Among 11 crystals of four elements, a crystal with a maximum zone-centre phonon frequency without LO shift of 665 cm⁻¹, within 20 cm⁻¹, was sought. Candidates were calculated one after another with PBEsol in VASP.

Values of the volume per atom for all candidates came from earlier calculations and are shown below.

| candidate | structure | volume per atom (Å³) |
|---|---|---|
| GaAgTeS | I2_12_12_1 | 24.967 |
| BaCaIN | Pmm2 | 32.462 |
| Sc2AlInN4 | Cmmm | 10.858 |
| Hf2TaC2N | P3m1 | 11.550 |
| Ba2CaWO6 | Fm-3m | 14.751 |
| LaAgSeO | P3m1 | 22.834 |
| Al2Ga3As2P3 | R3m | 21.226 |
| SrLi2SnS4 | I-42m | 21.650 |
| Zr2TiNbN4 | P-6m2 | 10.814 |
| InBAsN | R3m | 14.811 |
| Ga4SbAs2P | Cm | 23.392 |

For crystals of four elements, a larger volume per atom had mostly coincided with a lower maximum zone-centre phonon frequency without LO shift in earlier results, so candidates were selected with this in mind.

Starting with SrLi2SnS4, the maximum zone-centre phonon frequency without LO shift was found to be 374 cm⁻¹. As the result lay below the target, Sc2AlInN4 was taken next for its smaller volume per atom of 10.858 Å³, and it gave 655 cm⁻¹. It was thus the crystal the search had aimed at, and no further candidates were examined.